The target is a minimum direct gap of 5.07 eV for Si3Ge3N8 (Pm), with a tolerance of 0.01 eV. We vary the biaxial strain in the (001) plane and compute each setting with HSE06@PBE in GPAW. The crystal structures stem from an earlier relaxation with r2SCAN. The setup permits runs at -1.5, -0.75, 0, +0.75 and +1.5 %. No intermediate or further settings enter the calculation.

Starting at 0 %, we find 4.97 eV. Too low. A single run gives no direction, so we add a run at +1.5 %, which yields 4.80 eV.

A straight line through the last two runs reaches the target at about -0.88 %. The nearest available setting is -0.75 %, and it gives 5.03 eV. Since the last step helps but does not reach the target, we move on to -1.5 % and find 5.07 eV. This is close enough to the target of 5.07 eV, and the protocol ends after four runs.